The aim is to find, among 12 crystals of space group P-62m that contain sulfur, one with a formation energy of -0.806 eV/atom to within 0.030 eV/atom. Candidates are calculated one after another using MACE-MPA-0 in MACE. Each candidate's volume per atom, from earlier calculations, appears in the table below.

| candidate | volume per atom (Å³) |
|---|---|
| LiY3Te2S3 | 39.250 |
| Zr6FeS2 | 18.340 |
| Sc3CuSe2S3 | 30.000 |
| K5AgS3 | 33.128 |
| Sc3CuTe2S3 | 33.200 |
| Hf3P2S3 | 18.954 |
| Hf3As2S3 | 20.132 |
| Hf3Sb2S3 | 22.460 |
| Hf3Bi2S3 | 23.823 |
| LiY3Se2S3 | 35.795 |
| Ba2H3S6N | 22.966 |
| Cr3Ag2TeS6 | 17.625 |

Previous results show a trend within crystals of space group P-62m that contain sulfur: a larger volume per atom mostly goes with a lower formation energy. The search uses this to choose.

1. For the first candidate, LiY3Te2S3, the formation energy comes out as -1.353 eV/atom.
2. Because the last result is too low, Hf3Bi2S3 is chosen next for its smaller volume per atom, 23.823 Å³. It yields -0.828 eV/atom.

Since its value falls within the tolerance, this crystal is the one sought.